At which pressure does the density of ScInAsCl (R3m) reach 4.130 g/cm³, within 0.050 g/cm³? This was determined with r2SCAN+rVV10 calculations in VASP 6.6.1. Only the settings 0, 2, 4 and 8 GPa were accessible in the calculations.

The first run, at 0 GPa, gives 3.854 g/cm³.

The value obtained so far is too low. Since pressure raises the density, the next run uses 2 GPa, which gives 4.124 g/cm³.

The result meets the target of 4.130 g/cm³ within the tolerance, which ends the search.